### PbO (P4/nmm): biaxial strain in the (110) plane required for a given mean nearest-neighbour distance

Problem: at which biaxial strain in the (110) plane does the mean nearest-neighbour distance of PbO (P4/nmm) reach 2.3536 Å, within 0.0010 Å? Calculations with optB88-vdW in VASP answer this. Runs can be carried out at -1.5, 0, +1.5 and +3 % and at no other setting.

A first calculation at 0 % returns 2.3489 Å. The current result is too low. It is known that stretching a crystal usually moves its atoms apart. The search therefore moves to +3 %, which yields 2.3639 Å.

Fitting a straight line to the last two runs gives roughly +0.9 %. The closest setting is +1.5 %, where the value is 2.3563 Å. No setting meets the tolerance. The target 2.3536 Å lies between the results for 0 % and +1.5 %, which are neighbours, but neither result is close enough. The closest is +1.5 %, with 2.3563 Å. A straight line between the two results reaches the target at about +1.0 %.